The task is to find the strain along [100] under uniaxial stress at which GaIn3As3P (Pmm2) has a volume per atom of 26.177 Å³, within 0.020 Å³, using PBEsol in VASP 6.6.1. Calculations are available only at the following settings: -1.5, -0.75, 0, +0.75 and +1.5 %.

At +1.5 %, the first run yields 26.272 Å³. It is known that stretching a crystal usually gives it more volume. As the value is too high, the search moves to 0 % and obtains 26.116 Å³. A linear estimate from the last two runs points to about +0.59 %. The closest setting available is +0.75 %, which gives 26.186 Å³. This is within the tolerance, which ends the search after three runs.

The runs appear in the table below in the order in which they were carried out.

<table>
<tr><th>strain (%)</th><th>volume per atom (Å³)</th></tr>
<tr><td>1.5</td><td>26.272</td></tr>
<tr><td>0</td><td>26.116</td></tr>
<tr><td>0.75</td><td>26.186</td></tr>
</table>